Calculations with PBE in Quantum ESPRESSO are used to determine the pressure at which the Fermi velocity of Ir (fcc) equals 7.765 ×10⁵ m/s, within 0.020 ×10⁵ m/s. It is assumed that runs are possible at 0, 4, 8 and 12 GPa and at no other settings.

A starting value of 7.541 ×10⁵ m/s is obtained at 0 GPa. The first run is made at an extreme setting and yields a value that is too low. The remaining settings all lie on one side of it, so 8 GPa is chosen next. The result is 7.778 ×10⁵ m/s. This value is accepted, as it lies within the tolerance of the target. If the results are interpolated, exactly 7.765 ×10⁵ m/s is expected at about 7.56 GPa.